**Determination of the biaxial strain in the (001) plane that gives MgZnO2 (P-4m2) a prescribed effective hole mass**

For MgZnO2 (P-4m2), the biaxial strain in the (001) plane is sought at which the effective hole mass equals 0.821 mₑ, within 0.006 mₑ. Calculations with PBEsol, carried out in GPAW, provide the answer. It should be understood that results can be obtained solely at -1.2, 0, +1.2 and +2.4 %.

The initial run is made at −1.2 %. It gives 0.795 mₑ. The first run used a setting at one end of the available range, and its result was too low. Only settings on one side therefore remain, and the next run uses +1.2 %, which gives 0.824 mₑ. It agrees with the target of 0.821 mₑ within the tolerance, which concludes the search.